Which of 8 crystals of three elements has an elastic constant C12 of 115 GPa, within 3 GPa? The elastic constant C12 is calculated with PET-MAD-S 1.6 in UPET 0.3.1, one candidate at a time.

Values of the mean nearest-neighbour distance for all candidates, known from earlier calculations, are given here.

```json
[
  {"candidate": "Al2CuIr (P4/mmm)", "mean nearest-neighbour distance (Å)": 2.580},
  {"candidate": "YFe2Si2 (I4/mmm)", "mean nearest-neighbour distance (Å)": 2.408},
  {"candidate": "RbNaF2 (P4/mmm)", "mean nearest-neighbour distance (Å)": 2.649},
  {"candidate": "CaLaSn (P6_3/mmc)", "mean nearest-neighbour distance (Å)": 3.288},
  {"candidate": "Zn6Bi3As (R-3m)", "mean nearest-neighbour distance (Å)": 2.619},
  {"candidate": "InAu2Pd (P4/mmm)", "mean nearest-neighbour distance (Å)": 2.848},
  {"candidate": "W2MoN3 (P-62c)", "mean nearest-neighbour distance (Å)": 2.179},
  {"candidate": "Zn5Te4Se (R3m)", "mean nearest-neighbour distance (Å)": 2.587}
]
```

Within crystals of three elements, the elastic constant C12 has mostly been lower where the mean nearest-neighbour distance is larger, according to earlier results. This rule, limited to crystals of three elements, steers the choice of candidates.

The first candidate is CaLaSn, with an elastic constant C12 of 31 GPa.

Because this is too low, we try InAu2Pd, which has a smaller mean nearest-neighbour distance (2.848 Å), and obtain 115 GPa.

The search ends with this crystal, after two runs.